Among 11 crystals that contain niobium, a crystal with a maximum zone-centre phonon frequency without LO shift within 20 cm⁻¹ of 393 cm⁻¹ is sought. Each candidate is calculated in turn with PBEsol, using Quantum ESPRESSO.

The following table lists the mean atomic mass of each candidate, which is already available.

```json
[
  {"candidate": "LiNbS2", "structure": "P6_3/mmc", "mean atomic mass (u)": 41},
  {"candidate": "SrLiZrNbO6", "structure": "F-43m", "mean atomic mass (u)": 37},
  {"candidate": "Nb3Os", "structure": "Pm-3n", "mean atomic mass (u)": 117},
  {"candidate": "NaNbO3", "structure": "P4mm", "mean atomic mass (u)": 33},
  {"candidate": "TaNb", "structure": "CsCl type", "mean atomic mass (u)": 137},
  {"candidate": "NbNi2Rh", "structure": "P4/mmm", "mean atomic mass (u)": 78},
  {"candidate": "Nb2W3", "structure": "I4/mmm", "mean atomic mass (u)": 147},
  {"candidate": "NbP", "structure": "NiAs type", "mean atomic mass (u)": 62},
  {"candidate": "NbAlRu2", "structure": "P4/mmm", "mean atomic mass (u)": 81},
  {"candidate": "Ba2YNbO6", "structure": "Fm-3m", "mean atomic mass (u)": 55},
  {"candidate": "Ca2ScNbO6", "structure": "Pmm2", "mean atomic mass (u)": 31}
]
```

Since earlier results for crystals that contain niobium mostly pair a higher mean atomic mass with a lower maximum zone-centre phonon frequency without LO shift, the candidates are chosen accordingly.

1. For the first candidate, NaNbO3, the maximum zone-centre phonon frequency without LO shift comes out as 650 cm⁻¹.
2. This lies above the target. With its higher mean atomic mass of 78 u, NbNi2Rh is calculated next and gives 251 cm⁻¹.
3. From a straight line through the two latest results, the target corresponds to a mean atomic mass of roughly 62 u. Among the remaining crystals, NbP (62 u) is closest. Its result is 396 cm⁻¹.

This crystal meets the target of 393 cm⁻¹ within the tolerance, and the search stops.